The question to be answered is at which strain along [110] under uniaxial stress the transverse strain of TaAl3 (I4/mmm) reaches -0.13 %, within 0.03 %. It is answered by calculations with LDA in SIESTA. Only a limited set of settings is available for the calculations, namely -2, -1, +1 and +2 %.

The search is begun at +2 %, where -0.26 % is found.

It is known that a crystal that is stretched in one direction usually shrinks across it. With the current value too low, the setting is therefore moved to +1 %, and -0.13 % is obtained. The result agrees with the target within the tolerance, so the search is stopped after two runs.